Using r2SCAN in the unnamed code, the band gap is calculated for candidates from 15 crystals of space group R3 in turn until one lies within 0.20 eV of 3.36 eV.

The formation energy of each candidate is known from earlier calculations and is listed below.

```
candidate,formation energy (eV/atom)
LuGaIn2O6,-2.357
ZrHf3Mo2N6,-1.147
KLiTa2O6,-2.876
Al3GaO6,-2.995
ScGa5N6,-0.828
ZnCdGe2O6,-1.681
MgZnSi2O6,-2.671
Pt4BiSb7,-0.487
HfTiAlCuO6,-2.883
Pd4Te5Se3,-0.288
MgTiZnSnO6,-2.465
Ti3Cu2P6TeO24,-2.319
Lu2MgHfO6,-3.620
Li2TaNbSe6,-0.922
AlGaIn2O6,-2.222
```

The candidates are crystals of space group R3. For such crystals of space group R3, earlier results link a higher formation energy with a smaller band gap in most cases. The choice relies on this link. For the first candidate, Al3GaO6, the band gap comes out as 5.77 eV. The result is too high, so the next candidate has a higher formation energy: ZnCdGe2O6, at -1.681 eV/atom. It gives 2.72 eV. Joining the two most recent results by a straight line indicates a formation energy of about -1.957 eV/atom. Among those left, AlGaIn2O6 (-2.222 eV/atom) lies nearest and gives 2.82 eV. To bring the value up, MgTiZnSnO6 is calculated next, with a lower formation energy of -2.465 eV/atom. It yields 3.30 eV. With this result the target of 3.36 eV is met, and the search stops after four runs.